At which pressure does the minimum direct gap of Sn3Se4S2 (R3) come to 0.787 eV, within 0.005 eV? The question is addressed by calculations with PBE+D3(BJ), carried out in Quantum ESPRESSO 7.5. Runs can be carried out at 0, 0.5, 1, 1.5 and 2 GPa, and at no other settings.

The search begins at 0 GPa, where the result is 0.854 eV. Because the opening run at the extreme end of the range already produced a value above the target, the search could move in one direction only. At 1 GPa the result was 0.801 eV. Further along in the same direction, at 1.5 GPa, the calculation gives 0.789 eV, as the previous step was too short. This lies within the tolerance, and the search ends.

A complete record of the runs, in the order they were made, is given below.

```
pressure (GPa)	minimum direct gap (eV)
0	0.854
1	0.801
1.5	0.789
```